Among lead-doped crystals that contain tin: finding a crystal with a given substitution energy

The question was which of 15 lead-doped crystals that contain tin had a substitution energy of 0.282 eV, within 0.060 eV. We calculated the substitution energy one candidate at a time, with PBEsol in the unnamed plane-wave code.

Earlier work had computed the change in volume per atom for all candidates. The values follow.

```
candidate   crystal structure                      defect  change in volume (%)
Th2Sn3Bi3                R-3m  Pb-doped, cell of 32 atoms                 0.391
NaSn2                    C2/m  Pb-doped, cell of 24 atoms                 0.768
Si2GeSn                 P-6m2  Pb-doped, cell of 32 atoms                 0.550
CoSn2                  I4/mcm  Pb-doped, cell of 24 atoms                 0.863
InNi3Sn2               P6/mmm  Pb-doped, cell of 36 atoms                 0.489
Mo3Sn                   Pm-3n  Pb-doped, cell of 32 atoms                 0.436
SnS2                 I4_1/amd  Pb-doped, cell of 24 atoms                 1.418
Sr4SnO6                  R-3c  Pb-doped, cell of 44 atoms                 0.933
Zn2GeSnAs4                I-4  Pb-doped, cell of 40 atoms                 0.767
Cd2Sn2Sb3P                 C2  Pb-doped, cell of 32 atoms                 0.580
CuAuSn2                 P-6m2  Pb-doped, cell of 32 atoms                 0.629
Cu2ZnSnS4                 I-4  Pb-doped, cell of 32 atoms                 3.822
Pd9Sn2Bi               P4/mmm  Pb-doped, cell of 24 atoms                 0.806
ZnSnAs2                 I-42d  Pb-doped, cell of 32 atoms                 0.651
Ba5Ga5Sn                P-6m2  Pb-doped, cell of 44 atoms                 0.245
```

Earlier results for lead-doped crystals that contain tin showed a pattern. Those with a larger change in volume per atom mostly had a higher substitution energy. This guided the choice.

1. We started with Pb-doped Sr4SnO6. It gave 2.640 eV.
2. Too high. The next candidate needed a smaller change in volume per atom. Pb-doped Ba5Ga5Sn had 0.245 % and gave 0.211 eV.
3. The linear estimate gave a change in volume per atom of about 0.265 %. Pb-doped Th2Sn3Bi3, at 0.391 %, was the nearest candidate left. Its result was 0.261 eV.

The crystal matched the target. We stopped here.